## Finding the biaxial strain in the (001) plane that gives Ta5NbC6 (Pmmm) the wanted mean nearest-neighbour distance

The aim here is to find the biaxial strain in the (001) plane at which the mean nearest-neighbour distance of Ta5NbC6 (Pmmm) reaches 2.214 Å, within 0.002 Å. The calculations use PET-MAD-S 1.6 in UPET 0.3.1. The settings available for the runs were -1.5, -0.75, 0, +0.75 and +1.5 %, and no others.

The first run, at 0 %, gives 2.225 Å. The value so far is too high. Since stretching a crystal usually moves its atoms apart, the next setting should lie on the side that corrects this, so we try -1.5 %, which gives 2.198 Å.

A straight line through the last two runs reaches the target at about -0.61 %. The nearest available setting is -0.75 %, which gives 2.214 Å. With this result inside the tolerance, we can stop the search.